The strain along [100] under uniaxial stress at which the volume per atom of YScN2 (C2/m) reaches 13.200 Å³, within 0.010 Å³, was determined from PW91 calculations performed with SIESTA 5.4.2. The available settings are restricted to -0.8, 0, +0.8 and +1.6 %.

A first run at +1.6 % gave 13.338 Å³.

The value obtained so far was too high. Since stretching a crystal usually gives it more volume, the search moved to 0 %, which gave 13.204 Å³.

The target of 13.200 Å³ is thus met within the tolerance, and the search was concluded after two runs.